### Density target across crystals of space group P-31m

Goal: among 11 crystals of space group P-31m, find one with a density of 6.82 g/cm³, within 0.40 g/cm³. Density is calculated one candidate at a time with SevenNet-l3i5 in SevenNet.

Mean atomic mass is already known for all candidates:

<table>
<tr><th>candidate</th><th>mean atomic mass (u)</th></tr>
<tr><td>AlInCu2O4</td><td>41.6</td></tr>
<tr><td>PbAs2O6</td><td>50.3</td></tr>
<tr><td>Sc6O</td><td>40.8</td></tr>
<tr><td>Ta5MoN6</td><td>90.4</td></tr>
<tr><td>ZnPbSb4O12</td><td>52.9</td></tr>
<tr><td>MgPbSb4O12</td><td>50.6</td></tr>
<tr><td>SrBi2O6</td><td>66.8</td></tr>
<tr><td>Ag2Au7</td><td>177.2</td></tr>
<tr><td>Li2HfF6</td><td>34.0</td></tr>
<tr><td>Ag2Pd7</td><td>106.7</td></tr>
<tr><td>PbSb2O6</td><td>60.7</td></tr>
</table>

Among crystals of space group P-31m, earlier results link a higher mean atomic mass to a higher density in most cases. The search uses this to pick the next candidate. Starting point Sc6O, result 3.34 g/cm³. This lies below the target. A crystal with a higher mean atomic mass is tried next: SrBi2O6, at 66.8 u. The result is 6.63 g/cm³. The result is close enough to 6.82 g/cm³, so this crystal is the one. Search finished.